**Locating a target ionisation energy within a set of films with (100) faces**

We sought which of 11 films with (100) faces has an ionisation energy of 5.6 eV, within 0.1 eV, calculating the ionisation energy one candidate at a time with PBEsol+D3(BJ) in SIESTA 5.4.2. The following table collects the band gaps of the candidates, which are known from earlier calculations.

| candidate | crystal structure | film | band gap (eV) |
|---|---|---|---|
| In2PBr(100) | Pmn2_1 | 8.3 Å | 0.298 |
| ZnCdO2(100) | Pmn2_1 | 10.2 Å | 0.776 |
| La3Ga3Se2O7(100) | – | 8 Å, Se at the surface | 0.943 |
| LaGaO3(100) | – | 8 Å, O at the surface | 2.539 |
| Zn3SeS2(100) | Imm2 | 9.6 Å | 2.461 |
| Si3GeO8(100) | Cmmm | 9.1 Å | 2.740 |
| AlIn2Sb3(100) | I-4m2 | 4.6 Å | 1.068 |
| Cd2TeSe(100) | Pmn2_1 | 6.7 Å | 1.934 |
| ZnO(100) | P4_2/mnm | 8.3 Å | 1.389 |
| La3Ga3S2O7(100) | – | 8 Å, S at the surface | 1.565 |
| ZnHgF4(100) | Cmmm | 10.5 Å | 1.702 |

Among films with (100) faces, a larger band gap has mostly gone with a higher ionisation energy in earlier results, and the choice of candidates is guided by this.

1. The search starts with Si3GeO8(100), which yields an ionisation energy of 7.7 eV.
2. Being too high, this led us to a candidate with a smaller band gap, namely La3Ga3Se2O7(100) (0.943 eV), for which the calculation gives 5.8 eV.
3. On a linear estimate from the two most recent results, the target corresponds to a band gap near 0.754 eV. The closest remaining candidate is ZnCdO2(100), at 0.776 eV. Its result is 5.6 eV.

As this value agrees with 5.6 eV within the tolerance, this is the crystal sought, and the search ends here.